**Finding a target band gap among crystals of space group C2/c that contain oxygen**

The task: find, among 12 crystals of space group C2/c that contain oxygen, one with a band gap of 5.69 eV, to within 0.10 eV. Each candidate is calculated separately with PBE0@PBE in GPAW. Before these calculations, the structures had been relaxed with r2SCAN. We already have the mean atomic mass for all candidates. They are listed here.

| candidate | mean atomic mass (u) |
|---|---|
| Ta2O5 | 63 |
| ZnSi2SnO6 | 34 |
| SiO2 | 20 |
| Hf2N2O | 80 |
| Al2Si2O7 | 20 |
| Al4CdO7 | 28 |
| CaZnSi2O6 | 26 |
| Al2SiO5 | 20 |
| YTaO4 | 56 |
| NaMgAlO3 | 20 |
| Nb2O5 | 38 |
| CaMgSi2O6 | 22 |

In crystals of space group C2/c that contain oxygen, mean atomic mass and band gap mostly move in opposite directions: a higher mean atomic mass goes with a smaller band gap. Earlier results show this, and we use it here. First candidate: Hf2N2O. Result: 4.02 eV. Below the target. Next candidate: Ta2O5, with a lower mean atomic mass of 63 u. Result: 5.70 eV. So the search ends with this crystal, close enough to 5.69 eV.